This search covers 11 crystals that contain strontium. The goal is an effective electron mass of 0.35 mₑ within 0.02 mₑ, and candidates are calculated one after another using PW91 in GPAW. Structural relaxation was done separately, with PBEsol, ahead of the calculations reported here. Previous calculations provide the band gap for every candidate:

```
candidate,structure,band gap (eV)
SrLaInO4,I4mm,2.93
Sr3CdF8,C2/m,5.09
SrCaTi2O6,P4mm,1.89
Sr3CaZn2N4,Amm2,0.87
SrTiO3,cubic perovskite,1.91
Sr3PbF8,C2/m,5.13
BaSrZr2O6,Pmm2,3.30
SrZrO3,cubic perovskite,3.39
Sr2ZrTiO6,P4/mmm,1.88
Sr2ZnN2,I4/mmm,0.86
SrS,rock salt,2.43
```

In earlier results for crystals that contain strontium, candidates with a larger band gap mostly showed a larger effective electron mass. That trend guides the selection here. First up is SrZrO3, with a calculated effective electron mass of 0.50 mₑ. Since the value is too high, the next choice is SrCaTi2O6, whose band gap of 1.89 eV is smaller. It yields 0.61 mₑ. SrCaTi2O6 went the wrong way, contrary to the rule of thumb. Clearly the band gap does not decide everything here, and we carry on. To bring the value down toward the target, we try a smaller band gap. Sr2ZnN2, at 0.86 eV, gives 0.34 mₑ. That meets the requirement, and this crystal is the one the search was after. The search took three runs.